The search concerns 12 crystals that contain nitrogen. The aim is to find one with a band gap of 3.98 eV ± 0.20 eV, calculating the candidates one at a time with LDA in Quantum ESPRESSO. The crystal structures were relaxed beforehand with PBEsol.

For all candidates, the mean atomic mass is known in advance. The values are as follows.

| candidate | mean atomic mass (u) |
|---|---|
| ZrHfNb2N4 (Pmm2) | 63.9 |
| YScGaN3 (Imm2) | 40.9 |
| NbW3CN3 (P3m1) | 87.3 |
| TaVN2 (P-6m2) | 65.0 |
| Zr4C3N (Pm-3m) | 51.9 |
| YAlN2 (R-3m) | 36.0 |
| Y2ScAlN4 (C2/m) | 38.2 |
| Si5GeN8 (Pm) | 23.2 |
| Si3N4 (P6_3/m) | 20.0 |
| YSc2Ga3N6 (P3m1) | 39.3 |
| ScGaInN3 (Cm) | 45.3 |
| GaIn3N4 (P-43m) | 58.8 |

In earlier results for crystals that contain nitrogen, the mean atomic mass and the band gap mostly move in opposite directions: a higher mean atomic mass comes with a smaller band gap. The search uses this. The first candidate is NbW3CN3. Its band gap comes out as 0.00 eV. A value below the target calls for a lower mean atomic mass. The choice is YAlN2, whose mean atomic mass is 36.0 u, and its result is 0.58 eV. Since the value is too low, the search moves to a lower mean atomic mass. Si3N4, with 20.0 u, gives 4.11 eV. The search is complete. This crystal is the one that was looked for.